Target: density of 4.228 g/cm³ (tolerance 0.200 g/cm³). Candidates: 15 crystals that contain oxygen. Method: MACE-MPA-0, MACE 0.3.16, one candidate per run.

The candidates and their known mean atomic mass:

| candidate | mean atomic mass (u) |
|---|---|
| Sr2TiNbO6 (Fm-3m) | 41 |
| VCdO3 (Cmmm) | 42 |
| PbO2 (Pa-3) | 80 |
| SrPt3O4 (Pm-3n) | 92 |
| GePbO4 (Cmmm) | 57 |
| GaBiO3 (R3c) | 65 |
| HfSn3O8 (P2/m) | 55 |
| Mg3Zn5O8 (C2) | 33 |
| LaYH2O4 (P-1) | 37 |
| TaNbO5 (Immm) | 51 |
| TiSnO4 (I-4m2) | 38 |
| SrRu2PbO6 (Amm2) | 59 |
| LaLuMgO4 (I4mm) | 57 |
| ZnGa2GeO6 (P4/mmm) | 37 |
| RbLiTa2O6 (Amm2) | 55 |

For crystals that contain oxygen, earlier results indicate that the density is mostly higher where the mean atomic mass is higher. Candidates are selected accordingly.

1. The search starts with ZnGa2GeO6, which gives 5.572 g/cm³.
2. Above target. A candidate with a lower mean atomic mass is taken: Mg3Zn5O8, mean atomic mass = 33 u, giving 4.256 g/cm³.

The result matches 4.228 g/cm³, so this crystal is the one sought. The search ends after two runs.